Finding the strain along [11-20] under uniaxial stress that gave ZrS2 (CdI2 type) a set band gap

Task: find the strain along [11-20] under uniaxial stress at which the band gap of ZrS2 (CdI2 type) reached 1.56 eV, within 0.01 eV. Calculations were run with G0W0@PBE in ABINIT. Before these runs, the structures had been relaxed using rev-vdW-DF2. Only the settings -2.4, -1.6, -0.8 and 0 % were available for runs.

The first run, at -2.4 %, gave 1.44 eV. The first run had used a setting at one end of the range, and its result was too low. Only settings on one side were left, so -0.8 % came next. It gave 1.56 eV. The result lay within the tolerance, so the search stopped there.